Finding the share of Pt replaced by Pd that gives PtAs2 (Pa-3) a chosen Grüneisen parameter

At which share of Pt replaced by Pd does the Grüneisen parameter of PtAs2 (Pa-3) come to 1.46, within 0.01? Calculations with PBEsol in VASP answer this. Runs are available only at the following settings: 0, 25, 50, 75 and 100 %.

The first calculation is done at 75 % and comes out at 1.58. That is too high. One run does not show which way to go, so a second run follows at 50 %. It gives 1.55.

That moved in the right direction, though not far enough. The next run, at 0 %, gives 1.46. That is within the tolerance of the target, so the search ends after three runs in total.